Finding the biaxial strain in the (001) plane that gives W4SeS7 (Pm) its target density

This memo tracks a search: for W4SeS7 (Pm), what biaxial strain in the (001) plane brings the density to 8.556 g/cm³ within 0.020 g/cm³? Each run uses GFN1-xTB in tblite. For this study, runs are limited to -2.4, -1.6, -0.8 and 0 %, with nothing in between.

First up is 0 %, giving 8.326 g/cm³. So far the result is too low. We know that stretching a crystal usually lowers its density, so that points to -1.6 % as the next setting. It gives 8.554 g/cm³. That result is within the tolerance, which wraps up the search after two runs.